## Adjustment of pressure to set the band gap of KLiTa2O6 (R3)

Calculations with revPBE in SIESTA 5.4.2 were used to find the pressure giving KLiTa2O6 (R3) a band gap of 2.884 eV, within 0.020 eV. No runs were possible between or beyond the listed settings, which were 0, 1.5, 3 and 6 GPa.

The search began at 0 GPa, which gave 2.673 eV. After the first run at an extreme setting gave a value that was too low, the search was limited to settings on one side. The result for 1.5 GPa was 2.887 eV.

That met the target of 2.884 eV within the tolerance, so the search stopped. Interpolation between the runs put the exact value of 2.884 eV at about 1.48 GPa.